This entry searches 15 sheets that contain gallium for an ionisation energy of 6.09 eV, within 0.10 eV. Each candidate is calculated in turn with PBE+D3(BJ) in GPAW. Earlier calculations provide these values of the mean nearest-neighbour distance:

```
candidate                     form  mean nearest-neighbour distance (Å)
GaIn2Se2S             single layer                                2.526
GaInS2                    4 layers                                2.446
Ga5InTe6                  2 layers                                2.592
GaInTe2               single layer                                2.691
LiGaCl4                   2 layers                                2.389
GaTeCl                single layer                                2.362
GaIn3Se4                  2 layers                                2.587
Ga2SeS                single layer                                2.420
Ga3In3Te2Se4          single layer                                2.569
GaIn2Se3                  2 layers                                2.561
Ga2In4TeSe5           single layer                                2.598
Ga4TeSe2S                 2 layers                                2.461
Ga2TeSe                   4 layers                                2.518
AlGaCl6                   2 layers                                2.342
GaSe          parallel, Se over Ga                                2.468
```

Earlier data on sheets that contain gallium link the mean nearest-neighbour distance to the ionisation energy. A larger mean nearest-neighbour distance there mostly means a lower ionisation energy. This directs the search.

1. The first candidate is Ga4TeSe2S. Its ionisation energy comes out at 5.24 eV.
2. This is too low. A crystal with a smaller mean nearest-neighbour distance is next: GaTeCl, with 2.362 Å. It gives 6.55 eV.
3. The last two points, joined by a straight line, reach the target near a mean nearest-neighbour distance of 2.397 Å. LiGaCl4 is the nearest candidate left (2.389 Å). It gives 7.74 eV.
4. LiGaCl4 did not behave as the rule of thumb expects. Its result went further from the target. So the mean nearest-neighbour distance alone does not decide. We are above the target. The next crystal, GaInS2, has a larger mean nearest-neighbour distance (2.446 Å) and gives 5.73 eV.
5. Linear estimate from the last two results: mean nearest-neighbour distance of about 2.436 Å. Nearest remaining candidate: Ga2SeS, at 2.420 Å. Result: 6.05 eV.

Ga2SeS meets the target with 6.05 eV.